# A target density among crystals of space group I4_1/amd

Among 12 crystals of space group I4_1/amd, we look for one whose density is 4.893 g/cm³, to within 0.080 g/cm³. Each candidate is calculated in turn with PBEsol, using CP2K 2026.2.

What we know in advance is the mean atomic mass of each candidate, shown in the table below.

| candidate | mean atomic mass (u) |
|---|---|
| LiSbSe2 | 71.66 |
| CsReO4 | 63.85 |
| LaGa2 | 92.79 |
| Ti2N | 36.58 |
| LaGe2 | 94.72 |
| ZrO2 | 41.07 |
| HfGeO4 | 52.52 |
| SrAg2S2 | 73.50 |
| LaPO4 | 38.98 |
| LaSi2 | 65.03 |
| Sb | 121.76 |
| LuVO4 | 48.32 |

The choice is guided by what earlier results show for crystals of space group I4_1/amd: a higher mean atomic mass usually comes with a higher density.

For SrAg2S2, the first candidate, the calculation gives a density of 5.235 g/cm³. The result lies above the target. We therefore turn to a crystal with a lower mean atomic mass, namely LaSi2 (65.03 u), and obtain 5.029 g/cm³. A straight line through the last two results puts the target at a mean atomic mass of about 59.44 u. Of the remaining candidates, CsReO4 comes nearest, at 63.85 u, and it gives 4.944 g/cm³. The calculation for CsReO4 gives 4.944 g/cm³, which meets the target. In all, three runs were needed.